This search looks for the biaxial strain in the (001) plane at which the strain normal to the plane of CeO2 (fluorite) equals 1.27 %, to within 0.10 %. All runs are done with PBEsol in CP2K 2026.2. The available settings are -2, -1, +1 and +2 %, and no others can be run.

At +1 %, the first value is -0.61 %.

So far the result is too low. It is known that a crystal that is stretched in a plane usually gets thinner across it. This points to -1 % as the next setting, which gives 0.64 %.

Drawing a straight line through the last two results puts the target near -2.0 %. The next run is at -2 %, the nearest setting available, and gives 1.32 %.

That meets the target within the tolerance, so the search finishes with three runs.